## Finding the strain along [100] under uniaxial stress at which Si5Ge3 (Pm) has the desired volume per atom

Calculations with Tersoff, run in LAMMPS, are used to find the strain along [100] under uniaxial stress that gives Si5Ge3 (Pm) a volume per atom of 20.95 Å³ within 0.01 Å³. Runs may be made at -2.4, -1.6, -0.8 and 0 %. No other settings are possible.

Starting at -2.4 %, the result is 20.69 Å³.

The value obtained is too low. Physically, stretching a crystal usually gives it more volume. The search accordingly proceeds to -0.8 %, with a result of 20.86 Å³.

A linear estimate through the two latest runs gives about +0.05 %. The run at the nearest setting, 0 %, yields 20.95 Å³.

This is within the tolerance, and the search ends here.